This section looks for the biaxial strain in the (100) plane that brings the volume per atom of Ba2HfTiO6 (P4/mmm) to 14.119 Å³ within 0.060 Å³. Each run is a MACE-MPA-0 calculation in MACE. The available settings are -3, -1.5, 0, +1.5 and +3 %. Nothing in between can be computed.

At 0 %, our first calculation gives 13.976 Å³. We know that stretching a crystal usually gives it more volume. With the current value too low, that points towards +1.5 %, and the run there gives 14.265 Å³. The target of 14.119 Å³ lies between the results for the neighbouring settings 0 % and +1.5 %, but neither result is within the tolerance. The closer of the two is 0 %, with 13.976 Å³. A straight line between the two results reaches 14.119 Å³ at about +0.7 %.